Question: at which thickness of a hydrogen-capped film with (10-10) faces does the minimum direct gap of SiGe3 (P6_3mc) reach 2.54 eV, within 0.06 eV? Calculations with HSE06 in VASP 6.6.1 answer it. Structures come from an earlier relaxation with PBEsol. We can run at 3.4, 6.9, 10.3 and 13.7 Å only.

The search starts at 13.7 Å, which gives 1.35 eV.

The opening run took the outermost setting and fell short of the target. This leaves a single direction open. Moving to 10.3 Å gives 1.54 eV.

The last step went the right way but not far enough, so the next run goes further, to 6.9 Å: 1.85 eV.

Right direction, not far enough. Next is 3.4 Å, which gives 2.58 eV.

With this result inside the tolerance, the search is complete.